Searching among crystals of space group R3 for a wanted maximum zone-centre phonon frequency without LO shift

The question here was which of the 11 crystals of space group R3 reaches a maximum zone-centre phonon frequency without LO shift of 210.0 cm⁻¹ to within 10.0 cm⁻¹. I used rVV10 in the unnamed code and calculated the candidates one after the other. Earlier calculations give the mean nearest-neighbour distance for every candidate. I list them below.

| candidate | mean nearest-neighbour distance (Å) |
|---|---|
| Hf3Te5Se | 2.82 |
| Cr2SiGeSe6 | 2.41 |
| TiFeI6 | 2.79 |
| Cr2SiGeS6 | 2.27 |
| Co3IrSi4 | 2.35 |
| TiAlI6 | 2.81 |
| PdIClO8 | 1.71 |
| Zr3Te5Se | 2.84 |
| Sn3Te5Se | 3.00 |
| Sn3TeSe5 | 2.81 |
| Cr2SiGeTe6 | 2.60 |

My choice was guided by a trend in earlier results for crystals of space group R3: those with a larger mean nearest-neighbour distance mostly have a lower maximum zone-centre phonon frequency without LO shift.

1. My first calculation was for TiAlI6, with a result of 257.1 cm⁻¹.
2. Since the result was above the target, I moved to a larger mean nearest-neighbour distance and tried Zr3Te5Se (2.84 Å), which gave 210.3 cm⁻¹.

So this is the crystal I was searching for, and I stopped at this point.